The aim is to find the biaxial strain in the (0001) plane at which the band gap of BN (P6_3/mmc) reaches 3.220 eV, within 0.020 eV. This is determined from LDA calculations in SIESTA 5.4.2. Results can be obtained for -2, -1, 0, +1 and +2 %, and for no setting in between or beyond.

The initial run is at +2 %. It gives 2.944 eV.

Starting from an extreme setting gave a value that is too low. That leaves settings on one side only, and the next run, with +1 %, gives 3.035 eV.

The last two runs define a straight line that meets the target at about -1.0 %. Running at the nearest available setting, -1 %, gives 3.226 eV.

This is within the tolerance, and the search ends here.